At which thickness of a hydrogen-capped film with (110) faces does the ionisation energy of SiGe (zinc blende) reach 4.92 eV, within 0.03 eV? We answer this with HSE06@PBE calculations in GPAW. All structures used here come from a prior relaxation with PBEsol. The settings available for the runs are 3.9, 5.9, 7.9 and 9.8 Å, and no others.

Run one is at 5.9 Å. It gives 5.07 eV. That is too high. One run does not show which way to go, so a second run follows at 3.9 Å. It gives 5.38 eV. This moved away from the target. We switch to the other side and run at 7.9 Å, which gives 4.93 eV. That is within the tolerance, and the search ends after three runs.